For LaYAl2O6 (R32), the question is which biaxial strain in the (0001) plane brings the minimum direct gap to 6.478 eV, within 0.010 eV. This is answered by calculations with HSE06@PBE in GPAW. The calculations start from structures that had been relaxed with PBE. Runs are limited to -2, -1, 0, +1 and +2 %, and no intermediate settings are available.

At 0 %, the starting point, the result is 6.683 eV. Because this is above the target and one run cannot show the trend, a second run at +2 % is needed. It yields 6.745 eV. The last step went the wrong way, so the next run is at -1 %, on the other side. It gives 6.645 eV. The last step went the right way but not far enough, so the next run is at -2 %, further on. It gives 6.479 eV. The result is within the tolerance of the target value, so no further runs are needed.